This entry follows a search through 12 crystals that contain chlorine for a maximum zone-centre phonon frequency without LO shift of 147.2 cm⁻¹, within 8.0 cm⁻¹. Each candidate is calculated in turn with r2SCAN, using the unnamed plane-wave code. The volume per atom of every candidate is already known from earlier calculations:

| candidate | volume per atom (Å³) |
|---|---|
| RbKCl2 (P4/mmm) | 33.86 |
| Hg3S2Cl2 (I2_13) | 26.48 |
| Cs2AgBiCl6 (Fm-3m) | 31.63 |
| Cs4TiGeCl12 (R-3m) | 30.70 |
| KSn2Cl5 (I4/mcm) | 28.31 |
| Mg2BrCl3 (P-6m2) | 26.72 |
| LiCuBrCl (P3m1) | 21.51 |
| MgCl2 (Pnnm) | 21.70 |
| SrCl2 (Pnnm) | 32.91 |
| La2SbClF2 (P4mm) | 22.23 |
| Tl2ICl (P4/mmm) | 39.38 |
| KAg2Cl3 (Immm) | 24.08 |

Among crystals that contain chlorine, a larger volume per atom has mostly gone with a lower maximum zone-centre phonon frequency without LO shift in earlier results, and the search uses that as a guide.

The search begins with Tl2ICl, at 70.3 cm⁻¹.

Since that is too low, we pick SrCl2, whose volume per atom is smaller at 32.91 Å³. Its result is 230.3 cm⁻¹.

Too high. We move to a larger volume per atom and try RbKCl2 (33.86 Å³), which gives 147.8 cm⁻¹.

This is the crystal the search was after, found after three runs.